The question in this section is which of 11 single layers has a maximum atomic spin moment of 1.10 μB, to within 0.10 μB. The maximum atomic spin moment was calculated one candidate at a time with r2SCAN in VASP. Prior to the calculations reported here, each structure was relaxed with PBEsol. For each of the candidates, the density of states near the Fermi level is known from previous calculations. These values are given below.

```
candidate  DOS within 0.2 eV of the Fermi level (states/eV per atom)
CrTe2                                                          0.393
MnFeP2Se6                                                      0.477
Mo3Se2S4                                                       0.219
VMoTeS3                                                        0.333
VW2Se2S4                                                       0.213
MnFeP2O6                                                       0.482
VSnSe2S2                                                       0.345
V3Se4S2                                                        0.359
MnFeP2S6                                                       0.415
Mn2FeO6                                                        0.589
FeBr2                                                          0.763
```

Earlier results for single layers show that those with a higher density of states near the Fermi level mostly have a larger maximum atomic spin moment, and this was used to guide the choice of candidates.

I began with FeBr2, which gives 3.57 μB.

The value is above the target, so the next candidate has a lower density of states near the Fermi level. This is MnFeP2Se6 (0.477 states/eV per atom), which gives 4.28 μB.

The rule of thumb does not work for MnFeP2Se6, whose result moved away from the target. The density of states near the Fermi level is evidently not the whole story, and the search goes on. Since the result is too high, I moved to Mo3Se2S4, whose density of states near the Fermi level is lower at 0.219 states/eV per atom, and this gives 1.12 μB.

Mo3Se2S4 comes out at 1.12 μB, which meets the target of 1.10 μB, so three runs were enough.